### Maximum zone-centre phonon frequency without LO shift across crystals of four elements: search for a target value

I wanted to find which of 14 crystals of four elements has a maximum zone-centre phonon frequency without LO shift of 607.09 cm⁻¹, within 20.00 cm⁻¹, calculating the maximum zone-centre phonon frequency without LO shift for one candidate at a time with PBEsol in VASP 6.6.1.

From earlier calculations I already have the volume per atom for every candidate, as shown in the following table.

| candidate | structure | volume per atom (Å³) |
|---|---|---|
| Mg2Al3InO8 | R-3m | 10.338 |
| CaMg2AsP | P3m1 | 22.033 |
| Ba2TaBiO6 | R-3 | 15.673 |
| TiAlCuPt | F-43m | 14.100 |
| Al2InSbP2 | Imm2 | 24.487 |
| RbScHf2O6 | P4/mmm | 14.685 |
| K2LiBiCl6 | P4/mmm | 29.733 |
| BeCd2Te2Se | I-4m2 | 27.925 |
| HfTiPb2O6 | I4mm | 13.095 |
| CsRbGe2I6 | Pm | 41.754 |
| K3Mo2ClO7 | P6_3/mmc | 18.155 |
| YGa2InN4 | P2/m | 11.406 |
| Zn4SiGeO8 | I-4 | 11.726 |
| Hf2NbC2N | P3m1 | 11.569 |

For crystals of four elements, earlier results show that a larger volume per atom mostly goes with a lower maximum zone-centre phonon frequency without LO shift, and I choose the next candidate on that basis.

1. My first calculation was for BeCd2Te2Se. It gave 447.36 cm⁻¹.
2. The result is below the target. Next came CaMg2AsP, with a smaller volume per atom of 22.033 Å³, which gave 309.29 cm⁻¹.
3. The result for CaMg2AsP moved away from the target, against the rule of thumb, so volume per atom alone does not settle the matter. I continued the search. To bring the value up, I picked YGa2InN4, with a smaller volume per atom (11.406 Å³), and got 605.99 cm⁻¹.

This crystal is the one I was looking for.